# Finding a target effective hole mass among crystals of three elements

The aim was to find, among 12 crystals of three elements, one whose effective hole mass is 1.78 mₑ to within 0.06 mₑ. I used PBEsol in FLEUR and calculated one candidate at a time. I had relaxed the crystal structures with PBE before these calculations.

Values of the band gap from earlier calculations are available for all candidates. They are listed here.

```
candidate         structure  band gap (eV)
BaLi2Se2             I4/mmm           1.65
MgZnSe2               P-4m2           1.61
PbTiO3     cubic perovskite           1.61
LuYO3                  P3m1           3.93
Mn2BiI                P-6m2           0.38
PbTiO3                  R3m           2.38
HgHF           half-Heusler           0.62
SrMg2As2              P-3m1           1.29
RbLuO2                 R-3m           3.19
Al3InO6                  R3           3.42
YInN2                  R-3m           1.41
MgSiO3                  R3c           5.02
```

Among crystals of three elements, earlier results show that those with a larger band gap mostly have a larger effective hole mass. I used this to guide the choice. My first calculation was for SrMg2As2. The result is 0.24 mₑ. Since the result is too low, the next candidate has a larger band gap. I chose LuYO3 (3.93 eV), which gives 0.86 mₑ. That is too low, so I turned next to a crystal with a larger band gap: MgSiO3, whose band gap is 5.02 eV. It gives 1.77 mₑ. This crystal meets the target of 1.78 mₑ, and I ended the search here.